Calculations with VASP, using r2SCAN, are employed to determine the biaxial strain in the (001) plane at which the in-plane stress of Ta6CN2 (C2/m) equals -4.74 GPa to within 1.00 GPa. Calculations are, however, available only at -2.4, -1.2, +1.2 and +2.4 %, so the answer must be drawn from these settings alone.

At +1.2 %, the calculation yields 4.59 GPa.

-2.4 % is the setting taken next. The reasoning is straightforward: the value is at present too high, and more stretching needs more tensile stress. At -2.4 % the calculation gives -10.47 GPa.

On a linear estimate, the target should be met at approximately -1.0 %. The closest setting on offer is -1.2 %, and there the result is -4.87 GPa.

As this is within the tolerance of the target, the search is complete, having required three runs in all.